Target: shear modulus of 48 GPa, tolerance 3 GPa, among 15 crystals of space group P6/mmm. Shear modulus is computed per candidate, using PET-OMat-S in UPET 0.3.1.

For each candidate, formation energy is already known from earlier calculations:

| candidate | formation energy (eV/atom) |
|---|---|
| CaHfPt10 | -0.4515 |
| SmNi2Si3 | -0.6112 |
| ThRu3Si2 | -0.7314 |
| CaHfNi10 | -0.1887 |
| Ce2Pt3Ru3B4 | -0.5250 |
| YMn2Al3 | -0.3074 |
| DyLuIr6B4 | -0.6874 |
| LaNi3Sn2 | -0.3332 |
| LaOs3Pb2 | 0.5955 |
| LaOs3Sn2 | 0.1444 |
| CaHfPd10 | -0.2963 |
| MgCo6Sn6 | -0.0422 |
| LaCu2 | -0.2267 |
| ScNi3B2 | -0.4994 |
| Li2Pt | -0.5540 |

Among crystals of space group P6/mmm, earlier results link a higher formation energy to a lower shear modulus in most cases. The search uses this to pick the next candidate. Starting with ThRu3Si2, the shear modulus comes out as 103 GPa. The result is above target, so MgCo6Sn6, with a higher formation energy of -0.0422 eV/atom, is next. It gives 50 GPa. This crystal meets the target within tolerance. The search stops here.